Target: a minimum direct gap of 1.72 eV, within 0.08 eV. Candidates: 11 crystals that contain lead. Method: LDA in SIESTA, one candidate per run. All calculations use structures previously relaxed with PBE.

For guidance, the mean atomic mass of each candidate is given here.

| candidate | mean atomic mass (u) |
|---|---|
| CsPbI2Cl (P4/mmm) | 125.87 |
| HgSnPb4Te6 (P-3m1) | 159.47 |
| BaZr2PbO6 (Pmm2) | 62.30 |
| HfPbO3 (Cm) | 86.74 |
| PbZrO3 (P4mm) | 69.28 |
| Mg2Pb2TeSe3 (P3m1) | 103.44 |
| ZrTiPb2O6 (Amm2) | 64.95 |
| Pb2SeS (R-3m) | 131.36 |
| ZrFe2PbO6 (R3) | 50.61 |
| MgPb4Te2Se3 (Cm) | 134.52 |
| PbZrO3 (cubic perovskite) | 69.28 |

The choice draws on earlier results for crystals that contain lead: there, a higher mean atomic mass usually comes with a smaller minimum direct gap. The first candidate is HgSnPb4Te6, with a minimum direct gap of 0.66 eV. The value falls short of the target, which points to a lower mean atomic mass. CsPbI2Cl, with 125.87 u, gives 1.41 eV. By a linear estimate from the last two results, the target lies near a mean atomic mass of 111.98 u. The closest candidate left is Mg2Pb2TeSe3 (103.44 u), which yields 1.74 eV. This is the crystal the search was looking for.